A maximum atomic spin moment of 2.74 μB, with a tolerance of 0.09 μB, is to be found among 10 films with (001) faces. Each candidate is calculated separately with PBE in FLEUR. Earlier calculations provide density of states near the Fermi level for all candidates, as summarised below.

| candidate | crystal structure | film | DOS within 0.2 eV of the Fermi level (states/eV per atom) |
|---|---|---|---|
| Fe2Ni(001) | I4/mmm | 22.2 Å | 0.87 |
| Fe4Ni(001) | – | 7 Å, Fe at the surface | 1.30 |
| Mn2Fe2Ni(001) | – | 7 Å, Mn at the surface | 0.87 |
| Ag3Ir2(001) | – | 10 Å, Ir at the surface | 1.10 |
| Fe2Au3(001) | – | 10 Å, Fe at the surface | 1.14 |
| FeCo2Ni2Ru(001) | – | 12 Å, Ru at the surface | 1.26 |
| AlNi2Ru2(001) | – | 7 Å, Ni at the surface | 1.54 |
| MnFe2(001) | Fmmm | 6.0 Å | 1.35 |
| Ni3Pd2(001) | C2/m | 10.9 Å | 1.56 |
| CoNiH2(001) | – | 7 Å, Co at the surface | 0.88 |

Since earlier results for films with (001) faces show that a smaller maximum atomic spin moment is mostly found together with a higher density of states near the Fermi level, the candidates were chosen accordingly.

The search begins with Ag3Ir2(001). Its maximum atomic spin moment comes out as 1.10 μB. The value is too low. A candidate with a lower density of states near the Fermi level, Fe2Ni(001) at 0.87 states/eV per atom, was calculated next and yields 2.82 μB. With the target of 2.74 μB matched within tolerance, the search ends at this crystal after two runs.